# Which of the crystals that contain niobium has the wanted longitudinal speed of sound

Using PET-OMAD-S in UPET, we calculate the longitudinal speed of sound of 10 crystals that contain niobium one by one until one reaches 6.741 km/s, within 0.100 km/s.

Previous calculations provide the mean nearest-neighbour distance of each candidate. They are listed in the table below.

| candidate | structure | mean nearest-neighbour distance (Å) |
|---|---|---|
| Ta3Nb | Cmmm | 2.838 |
| Ta2Nb | CdI2 type | 2.802 |
| Li2NbBiO6 | R-3 | 1.971 |
| TaNbRu6 | P4/mmm | 2.721 |
| TaNbP2 | P-6m2 | 2.520 |
| Ti2NbB6 | R-3m | 1.958 |
| TaNb2C3 | P-3m1 | 2.217 |
| NbCu | P4/mmm | 2.736 |
| TaNbW2C2N2 | Pm | 2.194 |
| TaNbP2 | R-3m | 2.509 |

Earlier data on crystals that contain niobium show a tendency that helps here. Those with a larger mean nearest-neighbour distance mostly have a lower longitudinal speed of sound, and the next candidate is chosen accordingly. We begin with TaNbP2 (R-3m). Its longitudinal speed of sound comes out as 5.438 km/s. Because this is too low, we try TaNb2C3, which has a smaller mean nearest-neighbour distance (2.217 Å), and obtain 6.804 km/s. This crystal meets the target of 6.741 km/s, and the search stops after two runs.